Aim: find the biaxial strain in the (001) plane at which the mean nearest-neighbour distance of Co3NiSi8 (Cmmm) reaches 2.2484 Å, within 0.0040 Å. Calculations with MACE-MPA-0 in MACE answer this. The choice of setting is limited to -4.5, -3, -1.5 and 0 %.

The search starts at -3 %. The result is 2.2749 Å. Result so far: too high. From physics, stretching a crystal usually moves its atoms apart. The search therefore continues with -4.5 %, which gives 2.2471 Å. The target 2.2484 Å is met within the tolerance. The search ends here. Interpolating between runs, the setting for exactly 2.2484 Å is about -4.43 %.